## A computational search of crystals of three elements for a specified mean nearest-neighbour distance

The mean nearest-neighbour distance is to be calculated, candidate by candidate, for 11 crystals of three elements until one matches 2.73 Å within 0.04 Å. All runs use CHGNet 0.3.0 in the chgnet package. Known values of mean atomic mass for the candidates are as follows.

```
candidate,mean atomic mass (u)
TaV3O8 (C2/m),38.5
Si3Ge3N8 (Cc),29.6
ScGaO3 (Pnma),32.5
In2SbAs (R3m),106.6
FeAsO3 (R3m),35.8
La3InN (Pm-3m),109.1
Mg2Cd3S5 (I-4m2),54.6
Li2InPd (F-43m),58.8
LuNi2Si2 (I4/mmm),69.7
Zn2P2O7 (C2/m),27.7
SnPb2O4 (P4_2/mbc),85.3
```

Prior data on crystals of three elements link a higher mean atomic mass with a larger mean nearest-neighbour distance in most cases. This relation directs the search.

The first candidate is ScGaO3, with a mean nearest-neighbour distance of 2.00 Å. This is too low, so a crystal with a higher mean atomic mass follows: SnPb2O4, with 85.3 u. It gives 2.14 Å. Too low: the next candidate needs a higher mean atomic mass. La3InN, at 109.1 u, yields 2.79 Å. A straight line through the last two results puts the target at a mean atomic mass of about 106.9 u. Of the remaining candidates, In2SbAs comes nearest (106.6 u) and gives 2.72 Å. The search concludes with this crystal, which matches the target.